At what biaxial strain in the (010) plane does Mn2CoNi (Pmmm) get a density of 8.311 g/cm³, within 0.020 g/cm³? Calculations with PBE in VASP 6.6.1 answer that. Settings other than -1.2, 0, +1.2 and +2.4 % could not be run, so only those values are covered.

A first run at +2.4 % yields 8.214 g/cm³. Given that stretching a crystal usually lowers its density and that the result is too low, 0 % is next. That run returned 8.427 g/cm³. Linearly, the last two runs point to about +1.3 %. I used +1.2 %, the nearest setting, and got 8.317 g/cm³. With that, the target is met within tolerance and no further runs are needed.